Search over pressure for a target volume per atom in Sn2Pb3Te3Se2 (I4mm)

Calculations with PET-OMat-S in UPET 0.3.1 serve to locate the pressure at which Sn2Pb3Te3Se2 (I4mm) reaches a volume per atom of 31.04 Å³, within 0.20 Å³. Runs are possible at 0, 2, 4 and 6 GPa only, so the answer has to be one of these settings.

The first run, at 0 GPa, gives 32.62 Å³. With the value too high, the choice of the next setting follows from the fact that pressure lowers the volume per atom. It is 2 GPa, with a result of 31.05 Å³. This is within the tolerance, and the search ends after two runs.